The aim here is to find, among 11 crystals that contain tantalum, one with a density of states near the Fermi level of 0.341 states/eV per atom to within 0.020 states/eV per atom. Each candidate gets its own r2SCAN calculation in VASP 6.6.1, one after the other.

Earlier calculations already give the volume per atom of each candidate, listed below.

| candidate | structure | volume per atom (Å³) |
|---|---|---|
| Ta4NbC5 | R-3m | 11.170 |
| TaW4Mo3 | Cmmm | 16.092 |
| TaNbSi3C5 | P3m1 | 11.856 |
| Ti2TaPd3Si3 | Amm2 | 14.856 |
| TaNb3P4 | R-3m | 16.192 |
| Ta2Mo2CN3 | P3m1 | 10.572 |
| HfTaNbC3 | P3m1 | 11.572 |
| Zr5TaC4 | P3m1 | 15.433 |
| ZrTaGe2 | P4/mmm | 19.023 |
| Ta2PC | P6_3/mmc | 13.514 |
| TaSn | zinc blende | 31.135 |

Previous calculations on crystals that contain tantalum show a pattern: where the volume per atom is larger, the density of states near the Fermi level is mostly higher as well. This steers our choice.

1. Starting with Ta2Mo2CN3, we get a density of states near the Fermi level of 0.308 states/eV per atom.
2. To bring the value up to the target, we chose a crystal with a larger volume per atom, namely Ta4NbC5 at 11.170 Å³. The result is 0.334 states/eV per atom.

That matches the target of 0.341 states/eV per atom, so this crystal is our answer and the search is done.